FeNiN (P4/mmm): Fermi velocity controlled by biaxial strain in the (001) plane

Which biaxial strain in the (001) plane gives FeNiN (P4/mmm) a Fermi velocity of 2.603 ×10⁵ m/s, to within 0.005 ×10⁵ m/s? PBE runs in FLEUR settle this. Only the settings 0, +0.5, +1 and +1.5 % are available for runs.

At 0 % the first run gives 2.662 ×10⁵ m/s. An extreme setting was tried first, and its value is too high. The search therefore moves to the remaining side, starting with +1 %, which yields 2.603 ×10⁵ m/s. This lies within the tolerance of the target, so no further run is needed. Total: two runs.